Search among crystals of space group I-42m that contain arsenic for a target lattice parameter a

This search covers 12 crystals of space group I-42m that contain arsenic. The target is a lattice parameter a of 5.87 Å, within 0.02 Å, calculated with r2SCAN in GPAW 26.7.0 for one candidate at a time.

The following table lists the mean atomic mass of each candidate, which is already known.

```
candidate,mean atomic mass (u)
In2CdGeAs4,89.3
Ga2CdPbAs4,94.8
BeCdPb2As4,104.4
Al4SbAs2P,51.3
Ga2CdSnAs4,83.8
Ga2CdSiAs4,72.5
Au3AsSe4,122.7
Al4AsPN2,30.2
Ga2CdGeAs4,78.0
Al4Sb3As,68.5
In4As3P,89.4
Cu3AsSe4,72.7
```

Earlier results for crystals of space group I-42m that contain arsenic show that those with a higher mean atomic mass mostly have a larger lattice parameter a. This guides the choice of candidates.

First, BeCdPb2As4 is calculated, giving 6.03 Å.

Since the result is too high, In4As3P is chosen next for its lower mean atomic mass of 89.4 u. The result is 6.05 Å.

The result for In4As3P moved away from the target, contrary to the rule of thumb. The mean atomic mass therefore does not decide the matter alone. The search continues. Since the result is too high, Cu3AsSe4 is chosen next for its lower mean atomic mass of 72.7 u. The result is 5.58 Å.

Drawing a straight line through the two latest results gives a mean atomic mass of about 83.0 u. Ga2CdSnAs4, with 83.8 u, is closest among those left and yields 5.88 Å.

This lies within the tolerance of the target, and the crystal is the one looked for. The search ends after four runs.